### A crystal with a target mean nearest-neighbour distance from a set of crystals that contain fluorine

The aim is to find which of 12 crystals that contain fluorine has a mean nearest-neighbour distance of 2.368 Å, within 0.020 Å. The mean nearest-neighbour distance is calculated with PBE in VASP, one candidate at a time.

The table lists the known mean atomic mass of every candidate.

<table>
<tr><th>candidate</th><th>structure</th><th>mean atomic mass (u)</th></tr>
<tr><td>Li2BiPF12</td><td>P-1</td><td>30.1</td></tr>
<tr><td>K2MgF4</td><td>I4/mmm</td><td>25.5</td></tr>
<tr><td>NaBiF4</td><td>R-3m</td><td>51.3</td></tr>
<tr><td>Li2AgF3</td><td>P6_3/mcm</td><td>29.8</td></tr>
<tr><td>ZnCdF4</td><td>I4_1/amd</td><td>42.3</td></tr>
<tr><td>Cd3Br3ClF2</td><td>Fmm2</td><td>72.3</td></tr>
<tr><td>BaGaAgF6</td><td>P312</td><td>47.7</td></tr>
<tr><td>RbAsF6</td><td>R-3</td><td>34.3</td></tr>
<tr><td>Mg3PbF8</td><td>Pm-3m</td><td>36.0</td></tr>
<tr><td>CaPbF4</td><td>R-3m</td><td>53.9</td></tr>
<tr><td>Mn3O2F4</td><td>Pmn2_1</td><td>30.3</td></tr>
<tr><td>MgF2</td><td>Pa-3</td><td>20.8</td></tr>
</table>

Earlier results for crystals that contain fluorine show that those with a higher mean atomic mass mostly have a larger mean nearest-neighbour distance, which guides the choice.

The first candidate is Mn3O2F4, with a mean nearest-neighbour distance of 1.976 Å. The value is below the target. A candidate with a higher mean atomic mass, CaPbF4 at 53.9 u, gives 2.427 Å. The last two results, joined by a straight line, point to a mean atomic mass of about 50.8 u. The nearest candidate left is NaBiF4 (51.3 u), which gives 2.367 Å. This crystal satisfies the target within tolerance and is the one sought.